The task is to find the biaxial strain in the (001) plane at which WO3 (P2_1/c) has a density of 6.901 g/cm³, to within 0.005 g/cm³. Calculations with PBEsol, run in VASP, are used for this. The admissible settings are -1, 0, +1 and +2 %, and no values between them are computed.

Starting at 0 %, the calculation gives 7.005 g/cm³. So far the value is too high. It is known that stretching a crystal usually lowers its density. The search therefore moves to +1 %, with the result 6.913 g/cm³. Continuing in the same direction, the next run is at +2 %, giving 6.900 g/cm³. This meets the target of 6.901 g/cm³ within the tolerance. The search is complete.